Screening crystals of three elements for a specified band gap

The question is which of 13 crystals of three elements reaches a band gap of 0.91 eV to within 0.09 eV. Candidates are calculated one after another with PBEsol in GPAW. No relaxation was performed at this stage. The structures had already been relaxed with r2SCAN+rVV10. Known mean atomic mass of the candidates:

```
candidate,structure,mean atomic mass (u)
ReMo3S8,Pmm2,61
Ge2TeSe,P2_1/m,88
ReMo3Te8,Pmm2,125
AlGa2N3,Fmm2,35
AlB2N3,C2/m,15
ReMo3Se8,Pmm2,92
Ge4Se3S,Pm,70
GaBN2,P-6m2,27
Pb2TeSe,Pmn2_1,155
Ge2SeS,P1,64
InBN2,P-6m2,38
GeSnO2,P4mm,56
ZnSnO2,P4mm,54
```

Within crystals of three elements, the mean atomic mass and the band gap have so far tended to move in opposite directions, those with a higher mean atomic mass mostly having a smaller band gap. This informs the selection.

The search starts with AlB2N3, which gives 2.87 eV. Too high. Moving to a higher mean atomic mass, the search takes ReMo3Se8, whose mean atomic mass is 92 u, and obtains 0.00 eV. Joining the two latest results by a straight line places the target near a mean atomic mass of 68 u. Ge4Se3S, with 70 u, is the nearest remaining candidate and yields 0.86 eV. That identifies the crystal in question, and the search stops here.